## Adjusting biaxial strain in the (11-20) plane to obtain a given in-plane stress for IrRu3 (P-3m1)

At which biaxial strain in the (11-20) plane does the in-plane stress of IrRu3 (P-3m1) come to 11.3 GPa, within 1.0 GPa? I settle this with PET-OMat-S calculations in UPET 0.3.1. I can run the calculations only at the following settings: -2, -1, +1 and +2 %.

My first calculation is at -1 %, with a result of -6.4 GPa. The last run left the value too low. Given that more stretching needs more tensile stress, the next setting should be +2 %. With it I get 12.0 GPa. This is within the tolerance, so I stop here.